## Crystals that contain nitrogen: which one has the wanted minimum direct gap

The target is a minimum direct gap of 3.983 eV, with a tolerance of 0.100 eV. There are 15 crystals that contain nitrogen to choose from. Each minimum direct gap comes from an LDA calculation in GPAW 26.7.0. The structures used here come from an earlier relaxation with rVV10. The table below gives the known mean atomic mass of every candidate.

```
candidate	mean atomic mass (u)
GaN (P6_3/mmc)	42
GaB2PN2 (Cm)	25
AlN (zinc blende)	20
Al2PN (P-6m2)	25
AlN (wurtzite)	20
AlB3As2N2 (Pmm2)	30
AlB2PN2 (Cm)	18
InB2PN2 (Cm)	33
Ge4NClF4 (Cm)	42
Fe2As2Br3N3 (P1)	54
Ga2B2AsN3 (Pmm2)	35
H4CN2O (P2_12_12)	8
BN (P-6m2)	12
AlB2N3 (R32)	15
AlN (P-6m2)	20
```

Among crystals that contain nitrogen, a higher mean atomic mass usually goes with a smaller minimum direct gap. The search uses this to pick the next candidate. Candidate one is Fe2As2Br3N3. Its calculated minimum direct gap is 0.302 eV. The result is below the target. The next candidate should have a lower mean atomic mass. That is AlN (zinc blende), at 20 u, which gives 3.993 eV. This crystal reaches 3.983 eV within the tolerance. The search stops here.